At which pressure does the lattice parameter c of TiVSi (R3m) reach 13.3485 Å, within 0.0200 Å? I answer this with PBEsol calculations in VASP. I can run calculations only at the following settings: 0, 3, 6 and 12 GPa.

At 0 GPa, the result is 13.4355 Å. The value so far is too high. Since pressure usually shortens the lattice parameters, I moved to 3 GPa, which gives 13.3450 Å. The value is close enough to 13.3485 Å, so I end the search after two runs. Between the runs, an interpolation puts the exact value of 13.3485 Å at about 2.88 GPa.